Among 9 crystals that contain iron, we look for one with a net spin moment per atom outside the frozen 4f shells of 0.44 μB within 0.05 μB, calculating the net spin moment per atom outside the frozen 4f shells with PBE in VASP for one candidate at a time.

For each candidate, the volume per atom is already known from earlier calculations:

| candidate | structure | volume per atom (Å³) |
|---|---|---|
| SmTmFe4Co13 | R3m | 12.9 |
| Tb2Fe17C3 | R-3m | 12.2 |
| DyTmFe4Ni6 | Pmmm | 13.9 |
| HoAl8Fe4 | I4/mmm | 14.6 |
| Sm2Fe5Co12C | C2/m | 12.7 |
| TmFe2Co2C | Cmm2 | 12.1 |
| Ho2Fe4Si5 | Ibam | 14.3 |
| Ho2Fe17C3 | R-3m | 12.1 |
| Ho2FeSi2 | C2/m | 18.6 |

Earlier results for crystals that contain iron show that those with a larger volume per atom mostly have a smaller net spin moment per atom outside the frozen 4f shells. This guides the choice of candidates.

We begin with Ho2Fe17C3, which gives 1.55 μB. The result is too high. A larger volume per atom points to HoAl8Fe4, with 14.6 Å³, and the calculation gives 0.41 μB. This crystal is the one the search looks for, so it ends here.